**The biaxial strain in the (100) plane at which Ce2InCoAg (Pmc2_1) reaches a target mean nearest-neighbour distance**

To find where the mean nearest-neighbour distance of Ce2InCoAg (Pmc2_1) equals 2.7282 Å within 0.0020 Å, we vary the biaxial strain in the (100) plane and calculate each setting with PBE in VASP 6.6.1. We compute this quantity only at -2, -1, 0, +1 and +2 %.

The first run, at 0 %, gives 2.7354 Å.

With the current value too high, we turn to -1 %, because stretching a crystal usually moves its atoms apart. This run yields 2.7271 Å.

With this value inside the tolerance around the target of 2.7282 Å, the search concludes.